To find the pressure that brings the longitudinal speed of sound of CsF (rock salt) to 2.87 km/s (within 0.02 km/s), a series of PBEsol calculations was run in Quantum ESPRESSO. Runs are available only at 0, 1, 2 and 3 GPa.

A first calculation at 2 GPa returns 3.17 km/s.
Too high. With only one point the direction is unclear, so 3 GPa was tried next, giving 3.28 km/s.
The next setting comes from a straight line through the last two runs, which hits the target at roughly −0.7 GPa. Nearest available is 0 GPa, with 2.88 km/s.
This lies within tolerance of the target of 2.87 km/s, and the search ends after three runs.